Question: which of these 17 crystals of space group C2/m reaches a Debye temperature of 586.26 K, within 20.00 K? We answer it with PET-OMat-S in UPET, one candidate per run. The table below lists the known mean atomic mass of each candidate.

```json
[
  {"candidate": "CoNi2Ru", "mean atomic mass (u)": 69.35},
  {"candidate": "Mg2TiMnPt2O8", "mean atomic mass (u)": 47.83},
  {"candidate": "Sc3Ga2N5", "mean atomic mass (u)": 34.43},
  {"candidate": "Y2ScAl2N5", "mean atomic mass (u)": 34.68},
  {"candidate": "ZrTi2MoC4", "mean atomic mass (u)": 41.37},
  {"candidate": "VCrB2", "mean atomic mass (u)": 31.14},
  {"candidate": "Na2BiSbTe4", "mean atomic mass (u)": 110.89},
  {"candidate": "V3Cr2N5", "mean atomic mass (u)": 32.69},
  {"candidate": "Zr2HfMoN4", "mean atomic mass (u)": 64.11},
  {"candidate": "TaIr5", "mean atomic mass (u)": 190.34},
  {"candidate": "TiTaAl6", "mean atomic mass (u)": 48.84},
  {"candidate": "TiNb4CN4", "mean atomic mass (u)": 48.75},
  {"candidate": "ZnNi3Pt2", "mean atomic mass (u)": 105.27},
  {"candidate": "TiNb2VO8", "mean atomic mass (u)": 34.38},
  {"candidate": "HfV3O8", "mean atomic mass (u)": 38.28},
  {"candidate": "NiCu3Ag2", "mean atomic mass (u)": 77.51},
  {"candidate": "ScInN2", "mean atomic mass (u)": 46.95}
]
```

For crystals of space group C2/m, earlier results show that a higher mean atomic mass mostly goes with a lower Debye temperature. We use this to pick the next candidate.

1. Candidate 1 is ZrTi2MoC4. We get a Debye temperature of 776.58 K.
2. Too high. We move to a higher mean atomic mass and choose CoNi2Ru, whose mean atomic mass is 69.35 u. The result is 469.14 K.
3. We draw a straight line through the last two results. It points to a mean atomic mass of about 58.69 u. The closest remaining crystal is Zr2HfMoN4 (64.11 u). Its result is 521.95 K.
4. The result is too low, so we go to a lower mean atomic mass. The next candidate is TiTaAl6 (mean atomic mass 48.84 u). We get 529.87 K.
5. This falls short. We try Mg2TiMnPt2O8, with a lower mean atomic mass of 47.83 u. It gives 357.36 K.
6. For Mg2TiMnPt2O8, the value went the wrong way. The rule of thumb does not hold here. The mean atomic mass is not the only factor. The search goes on. Since the value is too low, the search moves to a lower mean atomic mass. The choice is ScInN2 (46.95 u), which gives 581.01 K.

This value is close enough to 586.26 K. We have found our crystal.